# What pressure brings WMo3Te8 (Pm) to the wanted density

The task is to find the pressure at which WMo3Te8 (Pm) has a density of 9.45 g/cm³, to within 0.05 g/cm³. The density is calculated with PBE+D3(BJ) in VASP 6.6.1. We are restricted to runs at 0, 2, 4 and 8 GPa.

The search begins with a run at 0 GPa, which gives 8.48 g/cm³.

It is known that pressure raises the density. Since the value so far is too low, this points the search toward 2 GPa, and that setting gives 8.78 g/cm³.

From a straight line through the two latest points, the target should be near 6.5 GPa. At 8 GPa, the nearest possible setting, we get 9.43 g/cm³.

The search is therefore complete after three runs, with the result within the tolerance.